### Selection of crystals that contain aluminium by bulk modulus

Among 11 crystals that contain aluminium, one is sought whose bulk modulus equals 172 GPa, to within 5 GPa. Candidates are calculated one after another with PBEsol, using VASP 6.6.1.

The table below lists the formation energy of every candidate, taken from earlier calculations.

```
candidate           formation energy (eV/atom)
Al2InP3 (P3m1)                           −0.43
MgAl3 (Cmmm)                              0.01
Al4SbAs2P (R3m)                          −0.34
Al3Cd (P-6m2)                             0.06
Al3CuP2S2 (P-4m2)                        −0.69
Al2BiAs (P3m1)                           −0.09
HfAlPd2 (P6_3/mmc)                       −0.84
AlGa4P5 (I-4m2)                          −0.44
AlWN2 (P3m1)                             −0.73
AlGa2As2P (I-4m2)                        −0.37
MgAl2O4 (R3m)                            −3.04
```

In crystals that contain aluminium, a higher formation energy has usually been associated with a lower bulk modulus. This observation, limited to crystals that contain aluminium, guides the order in which candidates are examined.

1. The first calculation concerns MgAl2O4 and yields a bulk modulus of 192 GPa.
2. As the result is too high, HfAlPd2 is chosen next, its formation energy of −0.84 eV/atom being higher. It produces 170 GPa.

This crystal thus satisfies the condition of the search, which ends here.